To find the pressure that brings the lattice parameter c of NiSe (NiAs type) to 5.15 Å (within 0.01 Å), a series of r2SCAN calculations was run in VASP. Runs are available only at 0, 2.5, 5 and 7.5 GPa.

A first calculation at 0 GPa returns 5.26 Å. The value so far is too high. Since pressure usually shortens the lattice parameters, the next run moves to 2.5 GPa, which gives 5.22 Å. The next setting comes from a straight line through the last two runs, which hits the target at roughly 6.9 GPa. Nearest available is 7.5 GPa, with 5.15 Å. That is within tolerance of the target, so the search stops here.

All runs described above are listed below in the order they were made.

```
pressure (GPa),c (Å)
0,5.26
2.5,5.22
7.5,5.15
```